The task: find, among 12 crystals that contain chlorine, a crystal whose effective electron mass is 0.56 mₑ, within 0.02 mₑ. Each candidate gets its own PBEsol calculation in CP2K 2026.2. The table lists the band gap of every candidate, taken from earlier calculations.

| candidate | band gap (eV) |
|---|---|
| Rb4HCl3 (Imma) | 3.364 |
| RbAgCl2 (P-3m1) | 2.158 |
| RbAg3Cl4 (Pm-3m) | 0.907 |
| LiClO4 (P4_2/nmc) | 4.859 |
| MnCdAg2Cl6 (R3) | 1.399 |
| Cs2TeBrCl5 (I4mm) | 2.316 |
| SrClF (P4/nmm) | 5.958 |
| LuYCl3F3 (Fmm2) | 4.169 |
| Cs2InAgCl6 (Fm-3m) | 0.665 |
| Cs2NaAlCl6 (Fm-3m) | 3.885 |
| MnCdAu2Cl6 (R3) | 1.194 |
| CsSnBrCl2 (P4/mmm) | 0.514 |

Among crystals that contain chlorine, a larger band gap mostly goes with a larger effective electron mass, according to earlier results. This guides our next pick.

For MnCdAg2Cl6, our first candidate, the effective electron mass is 0.29 mₑ.

Since the value lies below the target, we move to a larger band gap and take Rb4HCl3, at 3.364 eV. It yields 0.79 mₑ.

A straight line through the last two results puts the target at a band gap of about 2.460 eV. Of the candidates left, Cs2TeBrCl5 comes nearest (2.316 eV), and it gives 0.56 mₑ.

This crystal meets the requirement, and we end the search.